Choosing from crystals of space group P4/nmm on the basis of linear thermal expansion coefficient at 300 K

Which of 14 crystals of space group P4/nmm has a linear thermal expansion coefficient at 300 K of 23.1 ×10⁻⁶/K, within 1.0 ×10⁻⁶/K? The linear thermal expansion coefficient at 300 K is calculated for one candidate at a time with PET-OMAD-S in UPET 0.3.1.

The table below lists the shear modulus for each candidate, taken from earlier calculations.

```
candidate  shear modulus (GPa)
TaRuN                   154.20
RuWN                    132.79
KZnSb                    14.15
HfGeSe                   68.18
SrHCl                    24.52
HfSiSe                   74.97
BaAgSF                   27.88
LiBeAs                   35.60
TiAu                     68.87
SrHBr                    22.21
BaHI                     15.97
NaMgAs                   18.66
CaClF                    29.81
NaZnP                    27.06
```

Earlier results for crystals of space group P4/nmm show that those with a higher shear modulus mostly have a smaller linear thermal expansion coefficient at 300 K. This guides the choice of candidate.

1. The first candidate is BaAgSF, with a linear thermal expansion coefficient at 300 K of 20.9 ×10⁻⁶/K.
2. With the result below the target, BaHI follows, having a shear modulus of 15.97 GPa, which is lower. Its result is 25.8 ×10⁻⁶/K.
3. The straight line through the two most recent results meets the target at a shear modulus of about 22.53 GPa. Nearest of the rest is SrHBr, at 22.21 GPa, with a result of 23.2 ×10⁻⁶/K.

The result falls within the tolerance of the target, so this is the crystal being sought.